Dependence of the mean nearest-neighbour distance of Si7Sn (P-43m) on biaxial strain in the (001) plane

The task is to locate the biaxial strain in the (001) plane for which the mean nearest-neighbour distance of Si7Sn (P-43m) equals 2.4176 Å, with a tolerance of 0.0010 Å. All runs use PBE in VASP. Calculations are available only at -1, -0.5, 0, +0.5 and +1 %, so the question can be answered only for these settings.

For the first run, at 0 %, the value obtained is 2.4127 Å. As the result is too low and stretching a crystal usually moves its atoms apart, the search moves to +0.5 %. That run gives 2.4174 Å. With this value inside the tolerance, no further runs are needed.